Our goal is a band gap of 1.103 eV, within 0.060 eV, among 9 crystals of space group R3m that contain sulfur. We run PBE+D4 in CP2K on one candidate at a time. We start from the volume per atom of each candidate, which earlier calculations provide. The table shows the values.

```
candidate  volume per atom (Å³)
BiSbS3                    24.51
ZnS                       19.55
Al4TeSeS2                 24.05
MgZn3CdS5                 21.14
In4TeSeS2                 29.05
Al2SeS                    22.71
BiS3                      24.14
InS                       26.08
Cd5Se2S3                  26.73
```

Earlier results for crystals of space group R3m that contain sulfur show that those with a larger volume per atom mostly have a smaller band gap. We use this to guide the choice. For Cd5Se2S3, the first crystal we try, the result is 0.640 eV. Since the result is too low, the next candidate should have a smaller volume per atom. We take BiSbS3 (24.51 Å³) and get 0.249 eV. The result for BiSbS3 breaks the rule of thumb, a reminder that the volume per atom is not the only factor. The search continues. To bring the result up, we choose MgZn3CdS5, whose volume per atom of 21.14 Å³ is smaller. Its result is 1.645 eV. Fitting a straight line to the last two results gives a volume per atom of about 22.45 Å³. The best match left is Al2SeS (22.71 Å³), which comes out at 1.119 eV. With this result, the crystal we were after has been found.